The search covers 9 crystals of three elements. Goal: a transverse speed of sound of 1.65 km/s, within 0.10 km/s. Each candidate is run separately with PET-OMat-S in UPET. The mean atomic mass is already known for every candidate:

```
candidate,structure,mean atomic mass (u)
CaZrC4,C2/m,30
HgZnTe2,P-4m2,130
AlIn2Sb3,P3m1,104
MoTe2O9,Cmmm,41
Si9Ge2Sn,Cm,43
Cd7HgSe8,P3m1,101
WMoSi4,P2_1/m,65
Ag2RhIr,P3m1,128
MnFe3Co2,P4/mmm,57
```

For crystals of three elements, a higher mean atomic mass has mostly come with a lower transverse speed of sound in earlier results, and the choice uses this. The first candidate is MoTe2O9. Its transverse speed of sound comes out as 4.70 km/s. Above target, so Ag2RhIr is chosen for its higher mean atomic mass of 128 u. It yields 2.11 km/s. The last result is above the target, so the search moves to a higher mean atomic mass. HgZnTe2, with 130 u, gives 1.62 km/s. With this result, the crystal sought is identified.